At which biaxial strain in the (001) plane does the in-plane stress of Al3Ag (C2/m) reach -1.511 GPa, within 0.200 GPa? This is determined by calculations with PBEsol in VASP. Runs are possible only at the following settings: -1.6, -0.8, +0.8 and +1.6 %.

Run 1, at -0.8 %: -0.935 GPa.

Because more stretching needs more tensile stress, and the value obtained so far is too high, the search was moved to -1.6 %. This run gave -2.149 GPa. Neither -1.6 % nor -0.8 % gives a result within the tolerance, although the target of -1.511 GPa lies between their results and no setting exists between the two. Closest result: -0.935 GPa, for -0.8 %. The target would be reached at about -1.18 % on a straight line between the two results.